The question is which biaxial strain in the (001) plane brings the mean nearest-neighbour distance of ZrTa3Si2 (Pmc2_1) to 2.604 Å, within 0.002 Å. Calculations with PET-MAD-S 1.6 in UPET answer it. Runs are possible only at -1.5, 0, +1.5 and +3 %.

At +3 %, the first result is 2.635 Å. The value so far is too high. It is known that stretching a crystal usually moves its atoms apart. This points to 0 %. The run there gave 2.604 Å. This meets the target of 2.604 Å within the tolerance. The search stops after two runs.